The aim was to identify the thickness of a film with (101) faces at which Mg4SiGe (P4/mmm) has a band gap of 0.65 eV, within 0.02 eV. To this end, LDA calculations were carried out with the unnamed code. Only the settings 3.6, 7.2, 10.9 and 14.5 Å could be sampled in the calculations.

The search was started at 14.5 Å, where 0.30 eV was found. The first run was performed at an end of the range of settings and fell short of the target. The remaining candidates therefore lay on one side only, and the calculation was repeated with 10.9 Å, giving 0.40 eV. Since the previous change was insufficient though correct in direction, the next run was made further on, at 7.2 Å, yielding 0.59 eV. As the target had not yet been reached, the setting was moved further to 3.6 Å, where 0.64 eV was obtained. The deviation from the target of 0.65 eV is smaller than the tolerance, and the search was stopped at this point.